The mean nearest-neighbour distance of Sc3In2N5 (R-3m) is to be brought to 2.2065 Å, within 0.0060 Å, by varying the share of In replaced by Al. Each run is a PET-MAD-S 1.6 calculation in UPET. The accessible settings are limited to 0, 25, 50, 75 and 100 %.

First run: 50 %, giving 2.1803 Å. Since the value is too low and the direction is not yet known, the next run is at 25 %. It gives 2.2103 Å. The target 2.2065 Å is met within the tolerance, and the search ends. Interpolating between the runs gives about 28.2 % for exactly 2.2065 Å.